Here the goal is a change in volume per atom of −6.49 % for CuPd (CsCl type), within 0.20 %, and the setting to vary is pressure. All runs use LDA in GPAW 26.7.0. As for the grid, it covers 4, 8, 12 and 16 GPa and nothing in between, since no other settings could be run.

The first run, at 4 GPa, gives −1.85 %. With the first run at the end of the range already too high, the search could only move one way. Running 12 GPa gave −5.03 %. A straight line through the last two runs reaches the target at about 15.7 GPa. The nearest available setting is 16 GPa, which gives −6.41 %. Close enough: the result is within tolerance, and three runs were needed in total.